**Searching crystals of four elements for a wanted shear modulus**

The question is which of 12 crystals of four elements has a shear modulus of 22 GPa, within 4 GPa. The shear modulus is calculated with PET-MAD-S 1.6 in UPET, one candidate at a time. Previous calculations provide the mean nearest-neighbour distance for all candidates, as follows:

```
candidate	structure	mean nearest-neighbour distance (Å)
HfWMoC2	R3m	2.16
Si4Ge4Sn3Pb	P1	2.48
Al2GaIn2N5	R3m	1.95
AlW6SiC4	P-6m2	2.23
K2TaBiO6	P4/mmm	2.18
Ti2VSiC2	P6_3mc	2.16
HfTiCu2Ge2	Cmcm	2.56
Zr2NbCN2	Immm	2.27
WMoAsP3	Cm	2.32
GaPt6SiGe	P-6	2.48
Zn5Te2Se2S	R3m	2.46
Cu2Ag3PdSn2	Pm	2.75
```

In earlier results for crystals of four elements, the shear modulus was mostly lower where the mean nearest-neighbour distance was larger. I took this as the guide for the search.

First candidate: WMoAsP3, giving 111 GPa. Too high. I moved to a larger mean nearest-neighbour distance with HfTiCu2Ge2 (2.56 Å), which gives 70 GPa. The value is too high, so a larger mean nearest-neighbour distance is needed. Cu2Ag3PdSn2, at 2.75 Å, gives 23 GPa. This crystal is the one being sought, so the search ends after three runs.